To find the biaxial strain in the (0001) plane that gives ZnCdO2 (P3m1) a mean nearest-neighbour distance of 2.0235 Å within 0.0004 Å, I ran PBE+D3(BJ) calculations in Quantum ESPRESSO. The setup allows runs at -1.5, -1, -0.5 and 0 % and at no other settings.

Starting at 0 % gives 2.0316 Å.
The value so far is too high. Since stretching a crystal usually moves its atoms apart, the next run was -1 %, which gave 2.0264 Å.
The linear estimate from the last two runs is about -1.56 %. The closest setting available is -1.5 %, giving 2.0236 Å.
That is within the tolerance of the target, so the search ends here.